We searched 14 crystals of space group R-3m for a Debye temperature of 783 K within 20 K, calculating one candidate at a time with PBEsol in VASP 6.6.1. Below are the mean nearest-neighbour distances of the candidates, as found in earlier calculations.

\begin{tabular}{lr}
\hline
candidate & mean nearest-neighbour distance (Å) \\
\hline
Na2HCl & 2.588 \\
Mg3ZnO4 & 2.106 \\
Al2AsP & 2.548 \\
YScIn2N4 & 2.314 \\
ScAl2InN4 & 2.124 \\
Mg2PI & 2.730 \\
Hf2VB6 & 1.980 \\
Y2Sc3N5 & 2.298 \\
PbSnS2 & 2.894 \\
LiYS2 & 2.692 \\
SrZrN2 & 2.353 \\
Pb2HN & 2.543 \\
SnPb4Se3S2 & 2.973 \\
MgAg & 2.884 \\
\hline
\end{tabular}

Earlier results for crystals of space group R-3m show that those with a larger mean nearest-neighbour distance mostly have a lower Debye temperature, which guides the choice. The search begins with Mg2PI, at 311 K. Below the target, hence ScAl2InN4 next, whose mean nearest-neighbour distance of 2.124 Å is smaller. Result: 788 K. That matches 783 K within tolerance, and this crystal is the one looked for, found after two runs.